Our target is a Fermi velocity of 4.9 ×10⁵ m/s, with a tolerance of 0.1 ×10⁵ m/s. The candidates are 11 crystals that contain titanium. We compute their Fermi velocities one by one with AM05 in VASP 6.6.1.

Before starting, we collect the mean nearest-neighbour distance of each candidate. These results come from earlier calculations and appear in the table below.

| candidate | structure | mean nearest-neighbour distance (Å) |
|---|---|---|
| TiWN2 | P4/mmm | 2.118 |
| TiPd | R-3m | 2.734 |
| TiAlCuRh | F-43m | 2.607 |
| TiAlRuW | F-43m | 2.675 |
| Ti2ZnPd | P4/mmm | 2.695 |
| TiN | P6_3/mmc | 2.006 |
| TiNbCN | R3m | 2.147 |
| Ti2CO | R-3m | 2.111 |
| Ti2AlC | R-3m | 2.288 |
| TiGeSnC | P3m1 | 2.184 |
| TiNbRu2 | P4/mmm | 2.649 |

We can use a trend found in earlier results for crystals that contain titanium. In these crystals, the Fermi velocity is mostly lower where the mean nearest-neighbour distance is larger. That guides our choice. Step 1: calculate TiPd. The result is 3.2 ×10⁵ m/s. We are below the target. We therefore move to a smaller mean nearest-neighbour distance. The candidate Ti2AlC has 2.288 Å and gives 3.9 ×10⁵ m/s. This is too low. So we choose a crystal with a smaller mean nearest-neighbour distance: Ti2CO, with 2.111 Å. It gives 4.8 ×10⁵ m/s. This lies within the tolerance. The search therefore stops at this crystal.